### Setting the volume per atom of LiV2BiO7 (C2) by varying the strain along [001] under uniaxial stress

The task is to find the strain along [001] under uniaxial stress that brings the volume per atom of LiV2BiO7 (C2) to 13.684 Å³, within 0.005 Å³. Each run is a calculation with PBEsol in VASP. Only the settings -0.8, 0, +0.8 and +1.6 % can be computed. Values between them are not available.

A first calculation at 0 % yields 13.717 Å³. The current value is too high. We recall that stretching a crystal usually gives it more volume. This points to −0.8 % as the next setting, and the calculation gives 13.687 Å³. This lies within the tolerance of the target, so the search ends.